The target is a formation energy of −2.668 eV/atom, within 0.080 eV/atom, among 8 crystals of three elements. Each candidate's formation energy is calculated in turn with HSE06 in VASP 6.6.1. The volume per atom for each candidate, from earlier calculations:

| candidate | volume per atom (Å³) |
|---|---|
| MgGeAs2 (I-42d) | 24.61 |
| AlIn3O4 (Amm2) | 16.74 |
| NaNbO3 (cubic perovskite) | 12.14 |
| Li2SnTe3 (Cm) | 32.37 |
| Al2PN (P3m1) | 14.90 |
| CaSnO3 (I4/mcm) | 12.54 |
| Sr6GeO8 (Fm-3m) | 16.76 |
| Mg5TeS4 (I4/m) | 19.20 |

Earlier results for crystals of three elements point to a rule that holds for most of them: a larger volume per atom goes with a higher formation energy. The candidates were picked on that basis. The first candidate is MgGeAs2, with a formation energy of −0.359 eV/atom. That is too high, so the next candidate has a smaller volume per atom: CaSnO3, at 12.54 Å³. It gives −2.278 eV/atom. Above the target. NaNbO3 has a smaller volume per atom, 12.14 Å³, and gives −2.623 eV/atom. This crystal is the one being sought, so the search ends after three runs.